## Volume per atom of NiGe (Pnma) as a function of biaxial strain in the (100) plane

This section determines, by PBEsol calculations in GPAW, the biaxial strain in the (100) plane for which the volume per atom of NiGe (Pnma) is 12.86 Å³, within 0.01 Å³. No settings other than -2.4, -1.6, -0.8 and 0 % are accessible to calculation.

A first calculation at 0 % gives a value of 13.12 Å³. At this stage the result was too high. It is known that stretching a crystal usually gives it more volume. Accordingly, the search moved to −1.6 %, where the calculated value was 12.94 Å³. The straight line through the two most recent points crosses the target at about −2.31 %. A run at −2.4 %, the nearest available setting, gives 12.86 Å³. The result 12.86 Å³ at −2.4 % meets the target, and the search ends after three runs.